We want to find the biaxial strain in the (001) plane at which LiCl (rock salt) has a birefringence of 0.007, within 0.001. The runs are done with PBEsol, using VASP 6.6.1. We should keep in mind that runs can only be made at the following settings: -2, -1, 0, +1 and +2 %.

The first run, at 0 %, gives 0.000. The value is below the target. With a single point the direction is not yet known, so a second run follows at +1 %. It gives -0.003. If we draw a straight line through the last two points, it meets the target near -2.3 %. We take -2 %, the closest setting we have, and obtain 0.007. With this the target of 0.007 is reached within the tolerance, and the search ends after three runs.

The table below lists every run described above, in the order in which they were made.

| strain (%) | birefringence, extraordinary less ordinary index |
|---|---|
| 0 | 0.000 |
| 1 | -0.003 |
| -2 | 0.007 |